**Finding the pressure that gives ZrHf5N6 (P-6m2) a chosen density**

We want to find the pressure at which ZrHf5N6 (P-6m2) has a density of 13.013 g/cm³, give or take 0.030 g/cm³. To find it, we run PBEsol calculations in GPAW. The available settings are limited to 0, 4, 8 and 16 GPa.

At 0 GPa, the first calculation yields 12.842 g/cm³. Our current value is too low, and pressure raises the density. The search therefore moves to 8 GPa, which gives 13.191 g/cm³. The last two runs, joined by a straight line, put the target at roughly 3.9 GPa. At 4 GPa, the closest setting to that, the result is 13.020 g/cm³. That is within the tolerance, so the search ends here.

All the runs from this section are collected in the following table, in the order in which they were done.

```
pressure (GPa)  density (g/cm³)
0                        12.842
8                        13.191
4                        13.020
```